The task is to find the share of S replaced by Se at which HfSnS4 (P3m1) has a lattice parameter c of 12.505 Å, to within 0.020 Å, using calculations with MACE-MPA-0+D3(BJ) in MACE. Only 0, 37.5, 50, 87.5 and 100 % are available as settings for the runs, and any answer must be chosen from among them.

As a starting point we take 0 %, and the result is 11.517 Å. Run one took an extreme setting and fell short. Settings on one side are all that is left. Trying 50 % gives 11.969 Å. We are closer now, but not yet there, so we continue in the same direction to 100 % and obtain 12.505 Å. The result is within the accepted tolerance, so we can stop.